At which pressure does the mean nearest-neighbour distance of Mn (Fmmm) come to 2.374 Å? The tolerance is 0.003 Å. To answer this, I ran PBE calculations in VASP. Results can be computed for 0, 5, 10, 15 and 20 GPa, but not for any other setting.

At 0 GPa, the first run gives 2.428 Å.

So far the result is too high. Since pressure usually brings the atoms closer together, the next setting should be 5 GPa. The run with 5 GPa gives 2.407 Å.

Following a straight line through the last two points, the target lies near 12.9 GPa. The next run is therefore at 15 GPa. It gives 2.372 Å.

This value is close enough to 2.374 Å. No further runs are needed.